## Which of the point defects in crystals that contain yttrium has the wanted defect formation energy

The target is a defect formation energy of 4.459 eV, within 0.500 eV. There are 11 point defects in crystals that contain yttrium to choose from. Candidates are calculated one by one, using LDA in VASP.

The maximum shift of a host atom of every candidate is known from earlier calculations. Here they are.

```
candidate  crystal structure                                                   defect  max. shift of a host atom (Å)
YPt2             cubic Laves                              Y vacancy, cell of 23 atoms                           0.48
YScTa2O8                  P2               Ta vacancy (site 2 of 2), cell of 23 atoms                           0.55
YScN2                   C2/m         Sc-on-Y antisite (site 2 of 2), cell of 24 atoms                           0.06
Y3ScO6                    R3                O vacancy (site 1 of 2), cell of 29 atoms                           0.12
YAl2In2N5                R3m                         N interstitial, cell of 41 atoms                           0.65
YSc2N3                P4/mmm         Y-on-Sc antisite (site 3 of 3), cell of 48 atoms                           0.09
YScInN3                 P3m1                      Sc-on-In antisite, cell of 24 atoms                           0.06
YScSi2O7                  C2                O vacancy (site 3 of 4), cell of 32 atoms                           0.31
YSc5N6                 P-3m1                         H interstitial, cell of 37 atoms                           0.13
YNbO4                   P2_1  O vacancy (next to 2 Nb, 4 O and 2 Y), cell of 23 atoms                           0.20
LaYO3                   P3m1                             La vacancy, cell of 29 atoms                           0.61
```

Among point defects in crystals that contain yttrium, a larger maximum shift of a host atom mostly goes with a higher defect formation energy. Earlier results show this. We use it to pick the next candidate. Start with the Ta vacancy in YScTa2O8. The calculation gives 18.456 eV. This lies above the target. A smaller maximum shift of a host atom should help. The Sc-on-Y antisite in YScN2 is taken next, with a maximum shift of a host atom of 0.06 Å. The result is -0.482 eV. The last two results define a straight line. That line meets the target at a maximum shift of a host atom near 0.19 Å. So the O vacancy in YNbO4 is next, at 0.20 Å. It yields 5.861 eV. A linear estimate points to a maximum shift of a host atom of roughly 0.17 Å. Of the remaining crystals, the H interstitial in YSc5N6 is closest, with 0.13 Å. The calculation gives 0.304 eV. The search ends here without a match. The results so far and the guiding rule place the wanted maximum shift of a host atom between 0.13 Å and 0.20 Å. No untried candidate falls in that range. The closest result came from the O vacancy in YNbO4, with 5.861 eV.